The question considered here is the strain along [001] under uniaxial stress at which CaB6 (Pm-3m) attains a volume per atom of 10.140 Å³, with a tolerance of 0.010 Å³. Calculations with r2SCAN, carried out in VASP, are used to answer it. Calculations are available only at -2.25, -1.5, -0.75 and 0 %.

The search begins at -1.5 %, where the result is 9.985 Å³.

So far the result is too low. It is known that stretching a crystal usually gives it more volume. The search therefore moves to -0.75 %, and the result there is 10.059 Å³.

A linear estimate from the last two runs places the target at about +0.07 %. The run is made at 0 %, the nearest available setting, and gives 10.134 Å³.

This satisfies the tolerance. The search therefore ends, having required three runs in total.